### Matching a desired longitudinal speed of sound among crystals of three elements

The task is to pick out, among 11 crystals of three elements, one with a longitudinal speed of sound of 4.5 km/s, within 0.2 km/s. Each candidate is calculated in turn with PET-OMAD-S in UPET 0.3.1. Earlier calculations already provide the mean nearest-neighbour distance of each candidate, listed in the table below.

| candidate | structure | mean nearest-neighbour distance (Å) |
|---|---|---|
| Li2MgSb | P4/mmm | 2.99 |
| GeSn4C | P3m1 | 2.41 |
| ZnBeS2 | R3m | 2.15 |
| ZnGeP2 | I-42d | 2.34 |
| Rb2BrCl | P4/mmm | 3.35 |
| Mg2HfB6 | R-3m | 2.01 |
| ZrTaC2 | P4/mmm | 2.26 |
| GaB4As5 | Cm | 2.10 |
| HfTi3Si8 | Pmm2 | 2.50 |
| WMo5N6 | C2/m | 2.15 |
| Al2Cu5Ag | R-3m | 2.48 |

The choice is guided by a trend seen in earlier results for crystals of three elements: those with a larger mean nearest-neighbour distance mostly have a lower longitudinal speed of sound. For Mg2HfB6, the first crystal tried, the result is 8.4 km/s. Being too high, the result points towards a larger mean nearest-neighbour distance, so Li2MgSb is tried next. Its mean nearest-neighbour distance is 2.99 Å, and it yields 4.6 km/s. The result sits close enough to the target to settle the matter, and the search ends with this crystal after two runs.